### Search over pressure for a wanted density of NaLi2TiCuSe4 (P-42m)

At which pressure does the density of NaLi2TiCuSe4 (P-42m) reach 3.84 g/cm³ within 0.02 g/cm³? Determined by calculations with CHGNet 0.3.0 in the chgnet package. Of all settings, only 0, 1, 2 and 4 GPa can be used for runs.

First run at 0 GPa gives 3.37 g/cm³.

Current value: too low. Because pressure raises the density, the search moves to 2 GPa and obtains 3.67 g/cm³.

A straight line through the last two results points to about 3.1 GPa. The nearest setting, 4 GPa, gives 3.83 g/cm³.

That matches 3.84 g/cm³ within tolerance, and the search stops here, after three runs.